## How the volume per atom of LiAlO2 (R-3m) depends on biaxial strain in the (0001) plane: status of the search

This part concerns LiAlO2 (R-3m). Using MACE-MPA-0 calculations in MACE, I search for the biaxial strain in the (0001) plane at which its volume per atom is 8.54 Å³, give or take 0.02 Å³. Runs are possible only at -0.75, 0, +0.75 and +1.5 %, so the answer has to come from these settings.

I started at −0.75 %, which gives 8.21 Å³. The value so far was too low. Since stretching a crystal usually gives it more volume, I moved to 0 %, on the side this points to, and obtained 8.32 Å³.

A straight line through the last two runs reaches the target at about +1.50 %. The nearest available setting is +1.5 %, which gives 8.54 Å³. With that, the target of 8.54 Å³ is met within the tolerance, after three runs in total.